To find the shear strain between [100] and [001] at which La2InNi2 (P4/mbm) has a mean nearest-neighbour distance of 2.7737 Å (within 0.0005 Å), I ran a series of PBEsol calculations with VASP. Keep in mind that the available settings are limited to 0, +1.12, +2.25 and +3.38 %.

Starting at 0 %, the calculation yields 2.7807 Å.
The first run used the setting at the very end of the range, and its result was too high, so the search continued with the settings on the only side left, beginning with +1.12 %. It gave 2.7770 Å.
A linear estimate from the last two results points to roughly +2.1 %. Running at +2.25 %, the nearest setting to that, gives 2.7735 Å.
The result is within the tolerance, which ends the search after three runs.